For Nb2Ru9Mo (P4/mmm), the task is to tune the pressure until the density is 11.461 g/cm³ to within 0.010 g/cm³. The calculations were done with PBE in VASP. We can only run at 0, 2, 4 and 6 GPa, which means the closest match among those is the best we can report.

First run: 2 GPa, giving 11.382 g/cm³. As the value is too low and pressure raises the density, the search shifts to 4 GPa. That run gave 11.461 g/cm³. That sits within the tolerance of the target, so no further runs are needed. Total: two runs.